My aim was to find a crystal among 10 crystals of space group P2_13 with a shortest interatomic distance of 2.59 Å, allowing a deviation of 0.01 Å. Each candidate was calculated separately with PBEsol in the unnamed code.

The candidates and their known mean atomic mass are given in the following table.

```
candidate  mean atomic mass (u)
OsSi                     109.16
CrGe                      62.31
MnGe                      63.78
NiSi                      43.39
GaPt                     132.40
RhSi                      65.50
CoSi                      43.51
CoGe                      65.78
RuSi                      64.58
FeGe                      64.24
```

Earlier results for crystals of space group P2_13 show that those with a higher mean atomic mass mostly have a larger shortest interatomic distance. I used this to guide my choice.

I started with RuSi, which gave 2.38 Å. Because the result was too low, I looked for a higher mean atomic mass and chose OsSi at 109.16 u. I got 2.38 Å. The value was too low. I therefore picked GaPt, with a higher mean atomic mass of 132.40 u, and got 2.59 Å. I took this crystal as the answer, having made three runs.